Searching among crystals of space group P3m1 for a given elastic constant C13

Among 8 crystals of space group P3m1, the aim was to find one with an elastic constant C13 of 120.4 GPa, within 4.0 GPa. Each candidate was calculated separately with MACE-MPA-0 in MACE 0.3.16. Before the search, the volume per atom of each candidate was collected from earlier calculations:

| candidate | volume per atom (Å³) |
|---|---|
| Ti2SnCN2 | 11.01 |
| AlIn2Bi3 | 37.25 |
| In2CS | 20.99 |
| Li3Ag3SbAs | 19.17 |
| TiTaMoC3 | 10.59 |
| Ni4Pt3SiGe3 | 14.51 |
| AlGa2SbAs2 | 25.76 |
| AlGa2Sb2As | 27.45 |

Earlier results showed a trend for crystals of space group P3m1: those with a larger volume per atom mostly had a lower elastic constant C13. This guided which candidate was tried.

The first candidate was AlGa2SbAs2, with a calculated elastic constant C13 of 30.8 GPa. To bring the value up, a candidate with a smaller volume per atom was needed. The choice was Ni4Pt3SiGe3, at 14.51 Å³, and its result was 120.1 GPa. The result was within the tolerance, so this crystal was the one looked for.